This section determines the strain along [100] under uniaxial stress that brings the band gap of Al7Ga2As6P3 (Cm) to 1.260 eV, to within 0.030 eV, using PBE+D3(BJ) as implemented in GPAW. The atomic positions and cell shapes were optimized in advance with another method, PBEsol. Calculations are available only at the settings -4.5, -3, -1.5 and 0 %.

The first run, at −4.5 %, gives 0.887 eV. The result of the first run, made at an end of the range, is too low. Only settings on one side are left, and −1.5 % comes next, giving 1.266 eV. That result is within the tolerance, and the search is complete after two runs. If the results are interpolated, the setting that gives exactly 1.260 eV is about −1.55 %.